At which biaxial strain in the (100) plane does WMo (Pmmm) have a mean nearest-neighbour distance of 2.700 Å, within 0.002 Å? To find out, we run MACE-MPA-0 calculations in MACE at several settings. Here the available settings are -4.5, -3, -1.5 and 0 %, and results exist for no others.

A first calculation at 0 % yields 2.740 Å. We know that stretching a crystal usually moves its atoms apart. With the value so far too high, this tells us to continue with -3 %, and that run yields 2.709 Å. Drawing a straight line through the last two results, we expect the target near -3.9 %. We therefore run at -4.5 %, the closest available setting, and obtain 2.699 Å. This is within the tolerance, so the search ends here after three runs.

Taken together, the runs described so far are these, listed in the order in which they were performed:

| strain (%) | mean nearest-neighbour distance (Å) |
|---|---|
| 0 | 2.740 |
| -3 | 2.709 |
| -4.5 | 2.699 |